# Finding a crystal with a set shear modulus among elemental crystals

The search covers 12 elemental crystals, looking for a shear modulus of 36.3 GPa within 5.0 GPa. I calculated the shear modulus for one candidate at a time, with LDA in CP2K.

Earlier calculations give the volume per atom for every candidate, listed here:

| candidate | volume per atom (Å³) |
|---|---|
| K (bcc) | 67.114 |
| As (bcc) | 17.852 |
| Si (Ia-3) | 17.628 |
| Ge (I4/mmm) | 23.129 |
| Sn (I4_1/amd) | 26.034 |
| C (diamond) | 5.518 |
| Co (hcp) | 10.121 |
| Si (C2/m) | 20.316 |
| Si (R-3) | 17.429 |
| Ge (diamond) | 21.859 |
| As (Cmce) | 21.046 |
| Te (Cmmm) | 31.415 |

A helpful pattern from earlier work on elemental crystals is that those with a larger volume per atom mostly have a lower shear modulus. We can use that to decide which candidate to try.

1. The first candidate is Si (C2/m), and its shear modulus comes out at 56.4 GPa.
2. This is more than the target, which points toward a larger volume per atom. Ge (diamond), with 21.859 Å³, gives 55.0 GPa.
3. The result is above the target. I therefore moved to a crystal with a larger volume per atom, namely Sn (26.034 Å³), which gives 24.4 GPa.
4. A straight line through the last two results puts the target at a volume per atom of about 24.410 Å³. Of the crystals left, Ge (I4/mmm) comes nearest (23.129 Å³), and it gives 38.7 GPa.

That is close enough to 36.3 GPa, so the search stops with this crystal.